For Co4NiRh (P3m1), the strain along [1-100] under uniaxial stress is sought at which the density equals 9.903 g/cm³ within 0.007 g/cm³. All runs use PBEsol in VASP. The data cover the settings 0, +0.75, +1.5 and +2.25 % and no others.

The search begins at 0 %, with a result of 9.924 g/cm³.

The value so far is too high. Since stretching a crystal usually lowers its density, the next setting is +1.5 %, on the side this points to. It gives 9.857 g/cm³.

The last two runs, joined by a straight line, point to roughly +0.47 %. +0.75 % is the closest setting available and yields 9.890 g/cm³.

No setting meets the target. Neighbouring settings 0 % and +0.75 % give results on either side of 9.903 g/cm³, both outside the tolerance. Of the two, +0.75 % comes closest with 9.890 g/cm³, and a linear interpolation places the target at about +0.46 %.